I want to know at which strain along [010] under uniaxial stress the mean nearest-neighbour distance of NiPtSiGe (P2_1/m) reaches 2.3656 Å, within 0.0004 Å. I answer this with r2SCAN calculations in VASP. The available runs cover -1.5, 0, +1.5 and +3 % and nothing in between.

My first calculation is at 0 %. It gives 2.3664 Å.
With the value too high, I used what is known from physics: stretching a crystal usually moves its atoms apart. That pointed me to −1.5 %, and the run gave 2.3643 Å.
The search ends without a match. The target, 2.3656 Å, falls between the results for the neighbouring settings −1.5 % and 0 %, and neither of them is close enough. I list 0 % as the nearest, with 2.3664 Å. Interpolating linearly between the two, I would expect the target at about −0.6 %.